At what biaxial strain in the (100) plane does GaAlP2 (P-4m2) reach a band gap of 1.410 eV, within 0.020 eV? Calculations with LDA in PySCF can answer that, as follows. The atomic positions and cell shapes were taken from a prior PBEsol relaxation. The set of settings is fixed at -2.4, -1.6, -0.8 and 0 %, and runs outside that set are not possible.

The first calculation is at 0 % and yields 1.495 eV.

The first run used a setting at one end of the range, and its value came out too high. That leaves only the settings on one side, so the next run uses -0.8 %. It gives 1.413 eV.

That falls within the tolerance around the target, which ends the search.